The question here is at which strain along [0001] under uniaxial stress the volume per atom of CoPdSi4 (R-3m) reaches 13.938 Å³, within 0.007 Å³. We answer it with PBEsol calculations in VASP. Runs can be done at -3, -2, -1 and 0 %, but not at any setting in between or beyond.

The search begins at 0 %, with a result of 14.021 Å³.

So far the value is too high. Since stretching a crystal usually gives it more volume, the next setting to try is -1 %, which gives 13.989 Å³.

A linear estimate from the last two runs points to about -2.6 %. We use -3 %, the nearest setting we can run, and obtain 13.918 Å³.

Drawing a straight line through the last two points puts the target near -2.4 %, so we run at -2 %, the closest setting available, and get 13.955 Å³.

The target of 13.938 Å³ sits between the results of two neighbouring settings, -3 % and -2 %, but neither result is close enough. -2 % is the nearer of the two, with 13.955 Å³. Joining the two results with a straight line gives an estimate of about -2.5 %.